Using r2SCAN in VASP 6.6.1, I searched for the share of Ti replaced by Si at which TiO2 (P4_2/mnm) has an effective hole mass of 1.544 mₑ, to within 0.050 mₑ. The available runs cover 0, 25, 50, 75 and 100 % and nothing in between.

The first run, at 100 %, gives 1.242 mₑ. My first run used a setting at one end of the available range, and the value came out too low. That left only the settings on one side. I ran 75 % next, and it gave 1.442 mₑ.

Since the last step fell short, I continue to 50 % and get 1.556 mₑ. That is close enough, so no further runs were needed.